Which strain along [110] under uniaxial stress gives WMoN (I4_1md) the wanted density

Here is how I found the strain along [110] under uniaxial stress at which WMoN (I4_1md) has a density of 13.77 g/cm³, to within 0.01 g/cm³. All runs were done with PBEsol in VASP. I should add that I can only run the calculations at -2, -1, 0, +1 and +2 % and at nothing in between.

I started at 0 % and got 13.72 g/cm³. The value so far was too low, and since stretching a crystal usually lowers its density, the next setting had to lie on the side that corrects this. I chose -1 %, which gave 13.77 g/cm³. Since this lies within the tolerance, the search was complete after two runs.